### Searching films with (111) faces for a wanted work function

This entry searches 10 films with (111) faces for one with a work function of 4.320 eV, allowing 0.050 eV. I calculate candidates in turn with PBEsol, using the unnamed plane-wave code. Earlier calculations already give the mean nearest-neighbour distance for every candidate. These values are collected in the following table.

| candidate | crystal structure | film | mean nearest-neighbour distance (Å) |
|---|---|---|---|
| FeNi3(111) | Cu3Au type | 8.1 Å | 2.41 |
| Ti3Au(111) | Cu3Au type | 9.3 Å | 2.80 |
| CeAl3(111) | Cu3Au type | 19.9 Å | 2.96 |
| TaCo3(111) | Cu3Au type | 4.1 Å | 2.42 |
| AuSn2(111) | fluorite | 11.6 Å | 2.86 |
| Ti2Pd3Pt3(111) | – | 9 Å, Pd at the surface | 2.60 |
| IrSn2(111) | fluorite | 3.7 Å | 2.72 |
| Ru(111) | fcc | 15.2 Å | 2.62 |
| Mo3S2O4(111) | – | 8 Å, S at the surface | 2.16 |
| Ni(111) | fcc | 10.0 Å | 2.43 |

For films with (111) faces, those whose mean nearest-neighbour distance is larger have mostly had a work function that is smaller, according to earlier results. That guides which candidate comes next. I start with Ti2Pd3Pt3(111), which gives 5.108 eV. Above target. The next choice is AuSn2(111), with a larger mean nearest-neighbour distance of 2.86 Å, giving 4.098 eV. A linear estimate from the last two results gives a mean nearest-neighbour distance of about 2.80 Å. The closest remaining candidate is Ti3Au(111) (2.80 Å). Its result is 4.335 eV. With this, the crystal that meets the target of 4.320 eV is found, and the search ends.